The task was to find which of 12 crystals of space group C2/m had a mean nearest-neighbour distance of 2.7447 Å, within 0.0400 Å. The mean nearest-neighbour distance was calculated with PBEsol in VASP for one candidate at a time. The known mean atomic mass of each candidate is given below.

```
candidate	mean atomic mass (u)
Al2FeB6	19
Mg2ZnO3	27
Ga2In2SiO8	40
FeH4Cl2O2	18
FeRu	78
NbMo5N6	55
Sr2TaAlO6	48
Ti4ZnAu	76
LiGaCo2O4	32
Ge3SnTe4	106
Zn4Fe3	61
YSc2N3	37
```

Previous results for crystals of space group C2/m pointed to a larger mean nearest-neighbour distance in those with a higher mean atomic mass, and this served as the guide for the search.

The calculation for the first candidate, Ge3SnTe4, gave 2.9562 Å.

Because the last result was too high, Ti4ZnAu, with a lower mean atomic mass of 76 u, was calculated next and gave 2.7515 Å.

This was the crystal in question, found after two runs.